## Determination of the pressure at which VB2 (P6/mmm) reaches a specified Young's modulus

The question addressed here is what pressure gives VB2 (P6/mmm) a Young's modulus of 606.95 GPa, within 3.00 GPa. It is answered by a sequence of PET-OMAD-S calculations in UPET. Calculations are available only at the following settings: 0, 5, 10 and 15 GPa.

At 10 GPa, the initial calculation yields 579.13 GPa. The result lies below the target. To establish the direction of the trend, a second run is performed at 15 GPa, with the result 607.99 GPa. The result is within the tolerance, so no further run is needed. In total, two runs were made. An interpolation between the calculated points places the exact value of 606.95 GPa at roughly 14.82 GPa.